The task is to find the share of Se replaced by O at which Sn3Se4S2 (single layer) has a lattice parameter b of 10.47 Å, within 0.07 Å. The runs use PBE in CP2K 2026.2. Only the following settings are available: 0, 25, 50, 75 and 100 %.

Starting at 50 %, the result is 10.85 Å.

That is too high, and one run alone does not show which way to go, so a second run is made at 75 %. It gives 10.51 Å.

This is within the tolerance, so the search ends here.